The aim is to find, among 12 films that contain scandium, one with a minimum direct gap of 2.697 eV to within 0.100 eV. Each candidate was calculated in turn with PBEsol in VASP 6.6.1. Previous calculations provide the mean nearest-neighbour distance for every candidate, listed below.

```
candidate          crystal structure                     film  mean nearest-neighbour distance (Å)
Y2ScAlN4(11-20)                  R3m                    8.1 Å                                 2.12
Sc2Sb2Te5Se(010)                  Cm                    6.0 Å                                 2.78
YScInN3(001)                       –   10 Å, Y at the surface                                 2.21
Sc3Al2N5(001)                      –  11 Å, Al at the surface                                 2.10
ScGaO3(001)                     Pnma                    5.0 Å                                 1.93
Y2Sc4Ga3N9(10-10)                  –    8 Å, Y at the surface                                 2.02
ScIn3O6(0001)                      –  10 Å, Sc at the surface                                 2.08
YSc2InN4(100)                 I4/mmm                    9.3 Å                                 2.22
Sc3AlInN5(110)                  I4mm                    6.7 Å                                 2.11
NaSc2AgO4(010)                  C2/m                    6.4 Å                                 2.03
LiScS2(11-20)                  P-6m2                   17.4 Å                                 2.47
ScGa3O6(0001)                      –   9 Å, Sc at the surface                                 1.92
```

The choice is guided by earlier results for films that contain scandium: in these, a larger mean nearest-neighbour distance usually comes with a smaller minimum direct gap.

The search starts with Y2ScAlN4(11-20), giving 0.537 eV. The result is below the target, so we moved to ScGa3O6(0001), whose mean nearest-neighbour distance is smaller at 1.92 Å. It gives 2.762 eV. That identifies the crystal sought, and no further candidates are needed.